# Search among crystals that contain niobium for a given band gap

This entry records a search among 11 crystals that contain niobium for one with a band gap of 2.069 eV, to within 0.100 eV. Candidates are calculated one after another using HSE06 in VASP. Prior to these calculations, all structures had been relaxed using PBEsol.

The mean atomic mass of each candidate, known beforehand, is given in the table below.

```
candidate,structure,mean atomic mass (u)
NaNbO2,P6_3/mmc,37.0
NbTlF8,Amm2,44.9
AgNbO3,P4/mbm,49.8
NbAg3O4,C2/c,60.1
YNbO4,I4_1/a,41.0
NbPO5,Pnma,29.1
TaNb2VO10,Cm,41.3
LiNbS2,P6_3/mmc,41.0
NaCaHfNbO6,F-43m,43.0
NbCu3O4,P-43m,43.4
TaNbCrN3,P3m1,61.3
```

For crystals that contain niobium, previous results indicate that the band gap is mostly smaller when the mean atomic mass is higher. This is used to order the candidates. The search began with NaCaHfNbO6. Its band gap came out as 3.948 eV. Too high. Following the rule of thumb, AgNbO3 was chosen next for its higher mean atomic mass of 49.8 u, and it gave 2.024 eV. This identifies the crystal in question, and no further candidates were examined.